For FeCoB2 (P2_1/m), we look for the strain along [010] under uniaxial stress that gives a transverse strain of 0.286 %, to within 0.060 %. Each run is a PBE calculation in VASP 6.6.1. Only the settings -1.5, -0.75, +0.75 and +1.5 % are open to calculation, and no values in between can be tried.

The first run, at -1.5 %, gives 0.561 %. So far the value is too high. Physics gives a clear hint here: a crystal that is stretched in one direction usually shrinks across it. Following that hint, we move to +0.75 % and obtain -0.278 %. A linear estimate from the last two runs puts the target near -0.76 %. The nearest setting we can use is -0.75 %, and it gives 0.279 %. This is within the tolerance, and the search ends here after three runs.

For reference, every run from the steps above is collected in the following table, in the order in which it was made.

```
strain (%)  transverse strain (%)
-1.5                        0.561
0.75                       -0.278
-0.75                       0.279
```